Here the task is to find the thickness of a film with (001) faces that brings the minimum direct gap of SrO (rock salt) to 2.567 eV, with a tolerance of 0.006 eV. The runs are done with PBEsol in VASP 6.6.1. For this question I work with the settings 7.7, 10.3, 12.8 and 15.4 Å only, because those are the ones at which a run can be done.

To start, I take 10.3 Å and get 2.514 eV. The value is too low. With only one run I cannot yet tell in which direction to move, so I make a second run at 15.4 Å, which gives 2.588 eV. One result at 10.3 Å and one at 15.4 Å enclose the target. The run at 12.8 Å, between the two, gives 2.568 eV. That is within the tolerance, so I stop here.